What we want is the share of Se replaced by Sb at which WMoTe2Se2 (Pm) has a distance to the site's neighbours of 2.6195 Å, give or take 0.0500 Å. To find it, we run PBE+D3(BJ) calculations in the unnamed code. Our options for the calculation are 0, 6.25, 12.5 and 25 %. Any answer has to be one of these.

The first run, at 25 %, gives 2.7757 Å.

Look at where we started: an end of the range, and the value was already too high. Only one direction is left, so we go to 6.25 %, which gives 2.7604 Å.

Since the step was in the right direction but too small, 0 % is next, and it gives 2.5234 Å.

That leaves us with no match. The neighbours 0 % and 6.25 % straddle 2.6195 Å without either meeting the tolerance. Closest is 0 %, with 2.5234 Å. If we just draw a straight line between their results, it reaches 2.6195 Å around 2.5 %.